The question was at which biaxial strain in the (001) plane the mean nearest-neighbour distance of ZrHfGe2O8 (I-4) reaches 1.8362 Å, to within 0.0010 Å. I've tried to answer it with PBE calculations in VASP 6.6.1. I should mention that I'm limited to -2.25, -1.5, -0.75 and 0 %, and runs at any other setting aren't possible.

At −0.75 %, the starting point, the result was 1.8458 Å. So far the value had come out too high. As stretching a crystal usually moves its atoms apart, the sensible next step was −1.5 %, and that run gave 1.8388 Å. That step went the right way but not far enough, so I went further, to −2.25 %, which gave 1.8318 Å. So the search ends without a match. The target, 1.8362 Å, falls between the results for the neighbouring settings −2.25 % and −1.5 %, and neither is within the tolerance. The closest result is 1.8388 Å, for −1.5 %. On a straight line between the two, the target would be met at about −1.78 %.

For reference, here are all the runs described above, in the order I did them.

| strain (%) | mean nearest-neighbour distance (Å) |
|---|---|
| −0.75 | 1.8458 |
| −1.5 | 1.8388 |
| −2.25 | 1.8318 |